**Candidates among crystals of space group P-3m1 with a prescribed c-axis phonon-limited electron mobility at 300 K**

Among 12 crystals of space group P-3m1, a crystal with a c-axis phonon-limited electron mobility at 300 K of 187 cm²/(V s), within 20 cm²/(V s), is sought. Calculations with PBEsol in Quantum ESPRESSO 7.5 are carried out for one candidate after another. Mobilities combine HSE06 bands (VASP) with GGA electron–phonon couplings (Quantum ESPRESSO). The effective electron mass of each candidate, known from earlier calculations, is listed in the following table.

\begin{tabular}{lr}
\hline
candidate & electron mass (mₑ) \\
\hline
Al2GaN3 & 0.4 \\
ScIn2N3 & 0.2 \\
Al2InN3 & 0.4 \\
Sc2InN3 & 0.5 \\
Li2ZrN2 & 0.7 \\
Sc2GaN3 & 0.4 \\
Zr2SN2 & 0.4 \\
Y2InN3 & 0.4 \\
MgAl2C2 & 0.4 \\
CaMg2N2 & 0.2 \\
SrMg2N2 & 0.2 \\
Sc2AlN3 & 0.3 \\
\hline
\end{tabular}

In the earlier results for crystals of space group P-3m1, the c-axis phonon-limited electron mobility at 300 K was mostly lower for crystals whose effective electron mass is larger. This trend guided the order in which candidates were examined.

The search begins with Li2ZrN2, which gives 11 cm²/(V s). With the result too low, Sc2InN3 is taken next, as its effective electron mass of 0.5 mₑ is smaller. It gives 178 cm²/(V s). The target 187 cm²/(V s) is thereby met, so this crystal was taken as the one looked for.